# Setting the lattice parameter a of CaGe2 (CdI2 type) by varying the share of Ge replaced by Si

The question is which share of Ge replaced by Si gives CaGe2 (CdI2 type) a lattice parameter a of 4.0307 Å, with a tolerance of 0.0080 Å. PBE calculations in GPAW 26.7.0 settle it. The choice is limited to 0, 16.7, 50, 83.3 and 100 %, since calculations are possible at these settings and at no others.

A first run at 100 % yields 3.8960 Å. Since the first run already used an end setting and fell short, the remaining candidates all lie on one side of it. Of these, 83.3 % was tried next and gave 3.9220 Å.

A linear estimate puts the target at roughly 13 %, so the next run is at 16.7 %, the closest setting. It gives 4.0321 Å. Since the result is within the tolerance, the search ends.